Which of 12 crystals of space group C2/m has a band gap of 2.293 eV, within 0.100 eV? We calculate the band gap with r2SCAN in GPAW, one candidate at a time. The geometry of each crystal was relaxed earlier, using PBEsol. Each candidate comes with a known mean atomic mass, listed here:

| candidate | mean atomic mass (u) |
|---|---|
| ScZnAu6 | 162 |
| V2CdO6 | 34 |
| Ta2MnSnO8 | 55 |
| NbVGa6 | 70 |
| Li3Al2GaO6 | 20 |
| NiCu3Ag2 | 78 |
| GaIn2Cu3O6 | 49 |
| Hf2GeSnO8 | 56 |
| Li3Sn2Bi2 | 97 |
| Ge3PbTe2Se2 | 105 |
| AlInO3 | 38 |
| GaInO3 | 47 |

Earlier results for crystals of space group C2/m link the two properties the opposite way: a higher mean atomic mass mostly comes with a smaller band gap. This holds for crystals of space group C2/m, and we use it to guide the choice.

The first candidate is ScZnAu6. Its band gap comes out as 0.000 eV. Too low. The next candidate should have a lower mean atomic mass. We choose Ge3PbTe2Se2, whose mean atomic mass is 105 u, and get 0.435 eV. This is too low, so we go to a crystal with a lower mean atomic mass. That is Hf2GeSnO8, with 56 u. Its result is 2.313 eV. That is close enough to 2.293 eV. This crystal is the one we wanted.